Which biaxial strain in the (001) plane gives NdPd2Si2 (I4/mmm) the density we want?

Here the task is to tune the biaxial strain in the (001) plane until the density of NdPd2Si2 (I4/mmm) is 7.901 g/cm³, within 0.010 g/cm³. The runs are done with PBEsol in VASP 6.6.1. In this exercise, calculations are limited to 0, +0.8, +1.6 and +2.4 %.

Starting at 0 %, we obtain 7.985 g/cm³. We move to +0.8 %, since the value so far is too high and stretching a crystal usually lowers its density. This run gives 7.925 g/cm³. This is an improvement, but not yet enough, so we continue to +2.4 % and get 7.839 g/cm³. From a straight line through the last two points, the target should lie near +1.25 %. The closest setting we can use is +1.6 %, and there the result is 7.859 g/cm³. The target of 7.901 g/cm³ sits between the results for +0.8 % and +1.6 %, but no setting lies between these two, and neither result is within the tolerance. The closest is +0.8 %, with 7.925 g/cm³. A straight line through both results hits the target at about +1.09 %.